Here we search for the strain along [110] under uniaxial stress that brings the minimum optical phonon frequency of GaP (zinc blende) to 358.05 cm⁻¹ within 0.20 cm⁻¹, using PBEsol in VASP 6.6.1. Our choice is restricted to -2, -1, +1 and +2 %, because these are the only settings at which a run can be done.

The first run, at −1 %, gives 357.42 cm⁻¹.

The result falls short of the target. To see which way to go, we make a second run at −2 %, giving 358.02 cm⁻¹.

That is within the tolerance, and the search ends here.